The aim is to find, among 13 crystals of space group Imma, one with a volume per atom of 11.0 Å³, within 0.5 Å³. Candidates are calculated one by one with r2SCAN in VASP 6.6.1.

For guidance, the mean atomic mass of each candidate is given here.

```
candidate   mean atomic mass (u)
KPbP                          92
ZrTaW                        152
Ba2Ta2O7                      68
TiNbC2                        41
ZrVW                         109
WMoO6                         47
BaTi2SnO7                     42
V2AlO4                        28
ZrNbW                        123
ZnAlGaO4                      32
Mg3ZnTeSe3                    63
VRu                           76
LaFeCo                        85
```

For crystals of space group Imma, earlier results show mean atomic mass and volume per atom mostly rising together. A higher mean atomic mass therefore points to a larger volume per atom.

The search starts with ZnAlGaO4, which gives 9.9 Å³. Since the result lies below the target, TiNbC2 comes next, with a higher mean atomic mass of 41 u. Its value is 10.7 Å³. This crystal is the one sought, and the search ends.